To find the biaxial strain in the (0001) plane at which BaSr2Ti3O9 (P-3m1) attains a density of 5.342 g/cm³, within 0.008 g/cm³, we performed a series of PBEsol calculations with VASP 6.6.1. Since runs are possible only at 0, +0.75, +1.5 and +2.25 %, the answer is restricted to these values.

An initial calculation at 0 % yields 5.506 g/cm³. It is known that stretching a crystal usually lowers its density. As the current result was too high, this pointed to +1.5 % as the next setting, and the run there gave 5.392 g/cm³.

A straight line through the last two results reaches the target at about +2.16 %. The nearest available setting is +2.25 %, which gives 5.336 g/cm³. This is close enough to the target of 5.342 g/cm³ to fall within the tolerance, which ended the search.